### A search through crystals that contain hafnium for a specific Debye temperature

We have 11 crystals that contain hafnium and want the one whose Debye temperature is 502.4 K, give or take 9.0 K. Each candidate is calculated separately with vdW-DF-cx in SIESTA 5.4.2.

Previous calculations have already provided the volume per atom of all candidates, as shown here:

\begin{tabular}{lrr}
\hline
candidate & structure & volume per atom (Å³) \\
\hline
BaSrHfTiO6 & F-43m & 13.18 \\
HfIr3 & Cu3Au type & 15.24 \\
HfN & rock salt & 11.54 \\
HfTiO4 & I4\_1md & 11.49 \\
HfPtSi & half-Heusler & 18.59 \\
LiHfAlPd & F-43m & 15.62 \\
HfNiSi & half-Heusler & 15.86 \\
HfNiGe & half-Heusler & 16.44 \\
HfSnC2 & P-4m2 & 16.24 \\
HfWN2 & P-6m2 & 10.81 \\
HfSiC2 & P-4m2 & 13.13 \\
\hline
\end{tabular}

What helps in picking candidates is that, for crystals that contain hafnium, earlier results mostly pair a larger volume per atom with a lower Debye temperature.

1. The first candidate is HfSnC2, and its Debye temperature comes out at 315.9 K.
2. To bring the value up, the next candidate needs a smaller volume per atom. That is HfTiO4, with 11.49 Å³, which gives 552.0 K.
3. The linear estimate through the last two runs is a volume per atom near 12.49 Å³. The best match left is HfSiC2, with 13.13 Å³, giving 338.3 K.
4. A linear estimate from the last two results suggests a volume per atom of about 11.87 Å³. Among those left, HfN is closest with 11.54 Å³. Its result is 495.6 K.

So this crystal is the one, found after four runs.